# Search over biaxial strain in the (001) plane for a chosen minimum direct gap of BaZr2PbO6 (Pmm2)

This section looks for the biaxial strain in the (001) plane that gives BaZr2PbO6 (Pmm2) a minimum direct gap of 3.304 eV, within 0.020 eV. All runs use PW91 in SIESTA. Calculations are available only at 0, +1, +2 and +3 %.

A first calculation at 0 % yields 3.437 eV.
The first run used an extreme setting. Its value was too high. Only settings on one side remain. The next run uses +1 %. It gives 3.341 eV.
The value moved toward the target but did not reach it. A run further on, at +3 %, gives 3.142 eV.
The runs at +1 % and +3 % lie on either side of the target. A run at +2 % follows. Its result is 3.244 eV.
+1 % and +2 % are neighbouring settings. The target of 3.304 eV lies between their results. Neither result is within the tolerance. The closer one is +1 %, with 3.341 eV. A straight line between the two results reaches the target at about +1.4 %.